The search concerned Al4Sb2AsP (Cm): at which strain along [001] under uniaxial stress would its minimum direct gap be 1.287 eV, within 0.004 eV? It was carried out with r2SCAN in VASP. Only the settings -3, -1.5, 0, +1.5 and +3 % were open to calculation.

At 0 %, the first calculation yielded 1.343 eV.

The value was too high. Since one run alone did not indicate the direction, a second one followed at −1.5 %, giving 1.359 eV.

The last step had gone the wrong way, so the next run was made on the other side, at +3 %. It gave 1.287 eV.

The result was therefore close enough to the target of 1.287 eV, and no further runs were made.